At which pressure does the change in volume per atom of ZnSe (wurtzite) reach -2.92 %, within 0.20 %? Calculations with PBEsol in VASP answer this. Results can be obtained at 1, 2, 3 and 4 GPa only.

A first calculation at 1 GPa yields -1.45 %. The first run used an end setting. Its result is too high. So the remaining candidates all lie on one side. The run at 3 GPa comes next. It yields -4.10 %. A straight line through the last two runs reaches the target near 2.1 GPa. The nearest available setting is 2 GPa, which gives -2.81 %. The result is close enough to the target. No further runs are needed.